Picking a crystal from crystals that contain indium to match a set shear modulus

I search 12 crystals that contain indium for a shear modulus of 31.81 GPa, allowing 4.00 GPa. One candidate at a time, I compute the shear modulus with PBEsol in VASP. From earlier calculations, the candidates have the following formation energies.

| candidate | structure | formation energy (eV/atom) |
|---|---|---|
| In4SbAs2P | I-42m | -0.16 |
| AlGa2InP4 | I-42m | -0.39 |
| Li2GaInO4 | P2/m | -1.91 |
| InCuPb2 | P4/mmm | 0.25 |
| Ga3InAsP3 | P3m1 | -0.30 |
| In2CuAg | P-3m1 | 0.03 |
| ScAlIn2N4 | R-3m | -0.69 |
| Al2In3SbP4 | Cm | -0.26 |
| LiIn3P2Te2 | P-4m2 | -0.37 |
| InAlN2 | R-3m | -0.50 |
| AlIn3P4 | P3m1 | -0.27 |
| In3Cu5O4 | C2 | -0.45 |

Earlier results for crystals that contain indium show that those with a higher formation energy mostly have a lower shear modulus. I use this to choose the next candidate. I begin with In2CuAg and get a shear modulus of 12.52 GPa. The result is below the target. Next I try Al2In3SbP4, whose formation energy is lower (-0.26 eV/atom), and obtain 33.56 GPa. This crystal meets the requirement, and the search ends.